### CoCuPd (P-3m1): determination of the biaxial strain in the (0001) plane that yields a specified strain normal to the plane

At which biaxial strain in the (0001) plane does CoCuPd (P-3m1) attain a strain normal to the plane of 0.405 %, within 0.080 %? The question was addressed by a series of SevenNet-0 calculations in SevenNet. Runs can be carried out at -1.5, -0.75, +0.75 and +1.5 % and at no other settings.

Starting at +1.5 % gave −0.881 %. It is known that a crystal that is stretched in a plane usually gets thinner across it. Because the current value is too low, +0.75 % was chosen next, and it yielded −0.423 %. A linear estimate from the last two results places the target near −0.61 %. The closest available setting is −0.75 %, which gave 0.394 %. With this result inside the tolerance, the search was concluded after three runs.

A complete list of the runs, in the order in which they were performed, is given in the table below.

```
strain (%),normal strain (%)
1.5,-0.881
0.75,-0.423
-0.75,0.394
```